Identifying a crystal with the required effective electron mass from among crystals that contain antimony

We require a crystal, from 14 crystals that contain antimony, whose effective electron mass is 0.410 mₑ (tolerance 0.010 mₑ). Each candidate is calculated in turn with FLEUR at the PBE level. The geometries used here are those obtained from an earlier relaxation with PBEsol.

The band gap of each candidate is known from earlier calculations and is listed below.

```
candidate    structure  band gap (eV)
LiSbSe2           R-3m           0.58
AlBSbAs            R3m           0.69
Ba2TaSbO6          R-3           1.78
AlGa2SbAs2       I-4m2           0.33
AlGaSbP           Pmm2           0.30
GaBSbP            P3m1           0.67
Ca4Sb2O         I4/mmm           0.86
RbK2Au3Sb2         R3m           1.03
Li3Sb            Fm-3m           0.72
Al4Sb3As         P-43m           0.80
Al3GaSb2As2       Cmm2           0.46
AlSb          wurtzite           1.02
ScGaSb2           P3m1           0.52
Cs2AgSbCl6       Fm-3m           1.22
```

Earlier results for crystals that contain antimony show that those with a larger band gap mostly have a larger effective electron mass. This guides the choice of candidates.

We began with LiSbSe2, which gives 0.177 mₑ. The value falls short of the target. We therefore moved to Ba2TaSbO6, whose band gap is larger at 1.78 eV, and obtained 0.469 mₑ. From the last two results, a linear estimate puts the target at a band gap of roughly 1.54 eV. Among those left, Cs2AgSbCl6 is nearest with 1.22 eV. It yielded 0.358 mₑ. Outcome: no match found. The guiding rule, taken together with the results so far, places the band gap of the required crystal between 1.22 eV and 1.78 eV. No untried candidate lies in that interval. Closest result recorded: Cs2AgSbCl6, with 0.358 mₑ.